## TlReS4 (I4_1/amd): band gap against pressure

The pressure giving TlReS4 (I4_1/amd) a band gap of 1.13 eV (within 0.02 eV) is sought. Each run uses HSE06@PBE in GPAW 26.7.0. Geometry from a prior relaxation with PBE. Runs are available only at 0, 1, 2 and 3 GPa.

First run at 2 GPa gives 1.23 eV. High by more than the tolerance. Second point at 1 GPa: 1.36 eV. Estimate by straight line: 2.8 GPa. Next run at 3 GPa: 1.12 eV. This is within the tolerance around the target of 1.13 eV, so the search ends here after three runs.